We want to find the pressure at which ScP2S4I (P4/mmm) has a density of 3.44 g/cm³, give or take 0.01 g/cm³. The runs use PBEsol in VASP. Only the settings 0, 1.5, 3, 4.5 and 6 GPa can be computed, and the search is restricted to these values.

At 0 GPa, the first calculation gives 3.14 g/cm³. The result so far is too low, and pressure raises the density. On that basis the search continues with 3 GPa, which returns 3.29 g/cm³. Drawing a straight line through the last two results, we expect the target at about 6.0 GPa. The nearest setting we can use is 6 GPa, and it gives 3.44 g/cm³. With this result inside the tolerance, the search is complete. It took three runs in total.